**Selection by longitudinal speed of sound within crystals that contain molybdenum**

The aim of this search is to find which of 11 crystals that contain molybdenum has a longitudinal speed of sound of 5.9 km/s, within 0.2 km/s. The longitudinal speed of sound is calculated for one candidate at a time with CHGNet 0.3.0 in the chgnet package.

For each candidate, the mean nearest-neighbour distance has been determined in earlier calculations. These values are as follows.

| candidate | structure | mean nearest-neighbour distance (Å) |
|---|---|---|
| CsYWMoO8 | P3m1 | 1.97 |
| WMoO6 | P4/mmm | 1.92 |
| MoSi2 | P6_222 | 2.57 |
| BaMoO3 | cubic perovskite | 2.25 |
| Ta3Mo | P4/mmm | 2.84 |
| MoO3 | P4/nmm | 1.83 |
| Al3WMo2O12 | C2/m | 1.94 |
| ZrHfMo2O8 | C222 | 2.05 |
| Re2MoO9 | P4/mmm | 1.89 |
| W3MoO12 | Cm | 1.84 |
| CsScMo2O8 | P-3m1 | 1.95 |

Within crystals that contain molybdenum, earlier results suggest that the longitudinal speed of sound is mostly lower where the mean nearest-neighbour distance is larger. The candidates are chosen with this in mind.

The first candidate is CsScMo2O8, whose longitudinal speed of sound comes out as 3.1 km/s. The last result is too low, so a crystal with a smaller mean nearest-neighbour distance was taken next: MoO3, with a mean nearest-neighbour distance of 1.83 Å. It gave 6.3 km/s. From a linear estimate through the last two points, a mean nearest-neighbour distance of about 1.84 Å is expected to meet the target. W3MoO12, with 1.84 Å, lies closest, and it gave 5.8 km/s. This crystal meets the requirement, and the search is accordingly closed.